Using VASP 6.6.1 with PBE, a series of runs is made to locate the strain along [010] under uniaxial stress at which the density of Fe3Co (Cmmm) matches 8.12 g/cm³ to within 0.01 g/cm³. The set of permitted settings is limited to -3, -1.5, 0, +1.5 and +3 %, and any run must use one of these.

At 0 %, the starting point, the result is 8.17 g/cm³. It is known that stretching a crystal usually lowers its density. With the present value too high, the search therefore moves to +1.5 %, which returns 8.11 g/cm³. This is within tolerance of the target, so the search ends here.